The target is a volume per atom of 24.62 Å³ for Al5Ga3As8 (P3m1), within 0.08 Å³. I varied the biaxial strain in the (11-20) plane and calculated each setting with PBE in GPAW. Any run would have to use one of -2.4, -1.2, 0, +1.2 and +2.4 %.

At 0 %, the first result is 23.73 Å³.

The current value is too low. The relevant fact here is that stretching a crystal usually gives it more volume. Following it, the next setting is +2.4 %. That run gives 24.57 Å³. That is within the tolerance, so the search stops here.